Finding a target elastic constant C11 among crystals of space group R3m

I tried to identify which of 9 crystals of space group R3m has an elastic constant C11 matching 62.1 GPa within 2.0 GPa. For this I ran PET-OMAD-S calculations in UPET, one candidate at a time. The table below lists the volume per atom of each candidate, taken from earlier calculations.

```
candidate,volume per atom (Å³)
Li4Al2CdPd,15.06
ZnCd2HgSe2S2,25.08
Al7SbAs6,23.71
ZnIn4P4S,24.35
Hg2AsI,33.19
Cd4Te2SeS,30.15
Cd5Se4S,27.43
CdHg4Te4Se,33.39
TaWSiC,13.21
```

I chose the next candidate based on earlier results for crystals of space group R3m, where a larger volume per atom usually comes with a lower elastic constant C11. The first candidate I calculated was ZnIn4P4S, and its elastic constant C11 came out as 111.7 GPa. Because the result was too high, I looked for a larger volume per atom and chose CdHg4Te4Se at 33.39 Å³. I got 62.7 GPa. So this is the crystal I was searching for, and I stopped at this point.